For ZrO2 (P4_2/nmc) I look for the biaxial strain in the (001) plane that brings the band gap to 3.626 eV within 0.030 eV. The runs are PBE calculations done in FLEUR. Only the settings -2, -1, 0, +1 and +2 % are open to calculation.

The first run, at -2 %, gives 4.192 eV. The first run used a setting at one end of the available range, and its result was too high. Only the settings on one side of it are left, so I run -1 % next. It gives 4.117 eV. The last step went the right way but not far enough, so I go on to +1 %. It gives 3.827 eV. Drawing a straight line through the two latest results, I expect the target at roughly +2.4 %. The nearest setting I can use is +2 %. It gives 3.637 eV. So +2 % is the answer, with 3.637 eV, reached in four runs.